The aim is to find the share of N replaced by C at which Nb4N3 (I4/mmm) attains a density of 7.925 g/cm³, to within 0.030 g/cm³. Calculations with PET-OMAD-S in UPET provide the answer. Runs are available at 0, 16.7, 50, 83.3 and 100 % and at no other settings.

The first run, at 50 %, gives 8.111 g/cm³.

The value lies above the target. One run alone does not reveal the direction, so we try 83.3 % next and obtain 7.927 g/cm³. The value now falls within the tolerance, which ends the search after two runs.